At which share of Ga replaced by In does the lattice parameter a of AlGa (Pm) reach 5.217 Å, within 0.020 Å? This question is answered by calculations with PBEsol in the unnamed plane-wave code. Only the settings 0, 25, 75 and 100 % can be used in the calculations.

A first calculation is made at 0 %. The result is 4.955 Å. An extreme setting was tried first. Its result falls short of the target, which leaves settings on one side only. Next: 75 %, with 5.222 Å.

The result falls within the tolerance, and the search stops after two runs. If one interpolates between the runs, the value 5.217 Å itself corresponds to a setting of about 73.6 %.